Here the question is which crystal among 10 crystals of space group Fdd2 reaches a transverse speed of sound of 4.5 km/s, within 0.1 km/s. We calculate the transverse speed of sound candidate by candidate with PET-OMat-S in UPET 0.3.1.

Earlier calculations already give the mean nearest-neighbour distance for each candidate, as listed in the following table.

| candidate | mean nearest-neighbour distance (Å) |
|---|---|
| WSiGe | 2.6298 |
| Nb3AsP2 | 2.5636 |
| Sr3As2 | 3.0975 |
| Al2O3 | 1.8241 |
| TaNbN2 | 2.2320 |
| Ca2AlPd2 | 2.7404 |
| MoSiGe | 2.5772 |
| In2O3 | 2.1319 |
| TiAlAs | 2.6446 |
| NbVN2 | 2.1134 |

The choice of candidates is guided by earlier results for crystals of space group Fdd2, in which a larger mean nearest-neighbour distance mostly comes with a lower transverse speed of sound. We begin the search with Ca2AlPd2, obtaining a transverse speed of sound of 2.2 km/s. The result lies below the target. Following the rule of thumb, we pick a crystal whose mean nearest-neighbour distance is smaller, namely NbVN2 (2.1134 Å), and obtain 5.5 km/s. A straight line through the last two results puts the target at a mean nearest-neighbour distance of about 2.3034 Å. Nearest remaining: TaNbN2 (2.2320 Å), which gives 4.4 km/s. This is the crystal we wanted, found after three runs.